Searching among crystals of four elements for a crystal with a chosen maximum zone-centre phonon frequency without LO shift

Calculations at the PET-OMat-S level in UPET 0.3.1 are used here to find, one by one, which of 10 crystals of four elements has a maximum zone-centre phonon frequency without LO shift of 737 cm⁻¹, within 20 cm⁻¹. Below, each candidate is listed with its known mean atomic mass.

| candidate | structure | mean atomic mass (u) |
|---|---|---|
| Ba2Pd4Sb3P | P4mm | 109.7 |
| Hf2VRu2N5 | I4/mmm | 68.0 |
| Pb6Te3SeS2 | Pmmm | 147.4 |
| NaAgB2S4 | I422 | 35.1 |
| Mg5ZnSe5S | Pm | 51.2 |
| Pt5IrSi5Ge | Pm | 115.1 |
| SrNiCO2 | P4/mmm | 38.1 |
| CoPtSiGe | P2_1/m | 88.7 |
| Ga4In4SbAs7 | Amm2 | 86.5 |
| RbYCr2O6 | P4/mmm | 37.4 |

Guiding the choice is a rule from earlier results for crystals of four elements: as mean atomic mass rises, maximum zone-centre phonon frequency without LO shift mostly falls.

The first candidate is Pt5IrSi5Ge, with a maximum zone-centre phonon frequency without LO shift of 409 cm⁻¹. Too low. Next is Mg5ZnSe5S, whose mean atomic mass of 51.2 u is lower, with a result of 336 cm⁻¹. The result for Mg5ZnSe5S moved away from the target, against the rule of thumb, so mean atomic mass is not all that counts. The search goes on. Since the result is too low, RbYCr2O6 is chosen next for its lower mean atomic mass of 37.4 u, and it gives 606 cm⁻¹. Since the result is too low, NaAgB2S4 is chosen next for its lower mean atomic mass of 35.1 u, and it gives 728 cm⁻¹. The search is complete after four runs, since this crystal meets the target.